The question here is which of 9 crystals that contain gallium has a band gap of 1.56 eV, within 0.06 eV, where the band gap is calculated with LDA (VWN) in FLEUR MaX-R8.1 one candidate at a time. The geometries were taken from an earlier relaxation with PBE. Each candidate's mean atomic mass is known in advance, as shown in the following table.

| candidate | structure | mean atomic mass (u) |
|---|---|---|
| ScAlGaN3 | Imm2 | 30.6 |
| GaInO3 | R-3c | 46.5 |
| GaSi | I-4m2 | 48.9 |
| Ga2SbAs | P3m1 | 84.0 |
| GaN | zinc blende | 41.9 |
| Sc3GaN4 | I4/mmm | 32.6 |
| GaF3 | R-3c | 31.7 |
| YAlGaN3 | P3m1 | 37.9 |
| GaSb | wurtzite | 95.7 |

Since earlier results for crystals that contain gallium show that those with a higher mean atomic mass mostly have a smaller band gap, we let the mean atomic mass guide which candidate comes next.

The search begins with GaSb, at 0.00 eV. Below target. The next choice is Ga2SbAs, with a lower mean atomic mass of 84.0 u. Its result is 0.00 eV. Because the result is too low, we choose GaSi next, whose mean atomic mass of 48.9 u is lower. Its value is 0.00 eV. Below target. A candidate with a lower mean atomic mass is taken: ScAlGaN3, mean atomic mass = 30.6 u, giving 1.53 eV. This crystal meets the tolerance, and the search closes after four runs.